# Finding the share of Mg replaced by Cd that sets the volume per atom of MgZnSeS (P3m1)

For MgZnSeS (P3m1), the share of Mg replaced by Cd is changed until the volume per atom is 23.230 Å³, within 0.050 Å³. All runs are done with r2SCAN+rVV10 in the unnamed plane-wave code. Only the values 0, 33.3, 66.7 and 100 % can be sampled in the calculations.

The first run, at 33.3 %, gives 22.846 Å³. The result is below the target. A single run cannot show the direction, so the next run is at 100 %. It gives 23.607 Å³. A linear estimate from the last two runs puts the target near 67 %. The closest setting is 66.7 %. It gives 23.212 Å³. This is within the tolerance of the target. The search ends here.